# Searching over share of Mg replaced by Zn for a target band gap in MgO (rock salt)

The task is to find the share of Mg replaced by Zn at which MgO (rock salt) has a band gap of 1.17 eV. A result within 0.10 eV counts. We use PBEsol in the unnamed plane-wave code. Keep in mind that we cannot pick any setting we like. Runs exist for 0, 25, 50, 75 and 100 % and nothing else.

The first run is at 0 %. It gives 4.62 eV.

We started at the extreme setting. The value was too high. So we can only move in one direction, and 25 % comes next. It gives 2.22 eV.

That step helped, but not enough. We take the next one in the same direction, to 75 %. It returns 1.15 eV.

That is within the tolerance, so the search ends.

An interpolation between runs puts exactly 1.17 eV at roughly 74.1 %.